### Crystals of three elements: selection by minimum direct gap

Which of 16 crystals of three elements has a minimum direct gap of 4.507 eV, within 0.200 eV? To answer this, the minimum direct gap is calculated for one candidate at a time with HSE06@PBE in GPAW 26.7.0. The geometries come from an earlier relaxation with r2SCAN.

Known values of the mean atomic mass for all candidates appear in the table below.

```
candidate        mean atomic mass (u)
CsGeCl3 (R3m)                   62.38
BeSiN2 (Pna2_1)                 16.28
TaClO2 (P4/mmm)                 62.10
Ga3Sb2P (Imm2)                  80.61
Cs2ClF (R-3m)                   80.07
Li6BiSb (R-3m)                  46.55
InAlN2 (Cm)                     42.45
SrGeO3 (P6_3mc)                 41.65
LiAsO3 (R-3)                    25.97
Cd2PI (P3m1)                    95.67
RbSbF6 (R-3)                    40.15
HfGeO4 (P6_3mc)                 52.52
KBaI3 (P4/mbm)                 111.43
ZrSnO4 (C2)                     45.66
Si3GeO8 (Pmmm)                  23.74
Zr3Ge3N8 (R3)                   43.12
```

For crystals of three elements, earlier results indicate that the minimum direct gap is mostly smaller where the mean atomic mass is higher. This trend guides the choice. Calculation begins with Li6BiSb, which gives 1.686 eV. A lower mean atomic mass is needed after this low result, and BeSiN2, at 16.28 u, is calculated next, giving 6.728 eV. Joining the last two results by a straight line gives a mean atomic mass of roughly 29.61 u for the target. With a mean atomic mass of 25.97 u, LiAsO3 is the closest of those left, and its result is 6.011 eV. The last two results, on a straight line, point to a mean atomic mass near 46.30 u. Among the candidates not yet calculated, ZrSnO4 (45.66 u) lies nearest and gives 4.380 eV. The result matches the target of 4.507 eV within the tolerance, so this is the crystal that was looked for.